## Selection of a crystal with a given band gap from crystals of four elements

Among 14 crystals of four elements, one with a band gap of 0.87 eV ± 0.07 eV is to be found. LDA calculations in PySCF are made for one candidate at a time. Prior to these calculations, the structures were relaxed with HSE06.

Already available for all candidates is the mean atomic mass, as listed below.

| candidate | mean atomic mass (u) |
|---|---|
| BaNbNO2 (P4mm) | 55.25 |
| SrCaTi2O6 (P4/mmm) | 31.94 |
| CaNbNO2 (P4mm) | 35.80 |
| ZnCdSi2As4 (I-4) | 66.71 |
| SrNbNO2 (P4mm) | 45.31 |
| SrCa2PN (P4/mmm) | 42.55 |
| InCdAgSe3 (Cm) | 95.34 |
| AlCdSbTe (R3m) | 97.19 |
| SrSc2ZrO6 (P4/mmm) | 36.48 |
| GaCdSbTe (R3m) | 107.87 |
| Zn2GaAgS4 (I-42m) | 54.57 |
| SrSc2HfO6 (P4/mmm) | 45.20 |
| Nb2Co2SiGe (P-4m2) | 67.40 |
| CdSiAsP (Cc) | 61.60 |

Previous calculations on crystals of four elements mostly show a smaller band gap for those with a higher mean atomic mass. The search was guided accordingly.

A first calculation for SrNbNO2 yields 1.50 eV.

The value lies above the target, and a candidate with a higher mean atomic mass is taken: Nb2Co2SiGe (67.40 u), which gives 0.88 eV.

With 0.88 eV, Nb2Co2SiGe lies within the tolerance, and the search ends after two runs.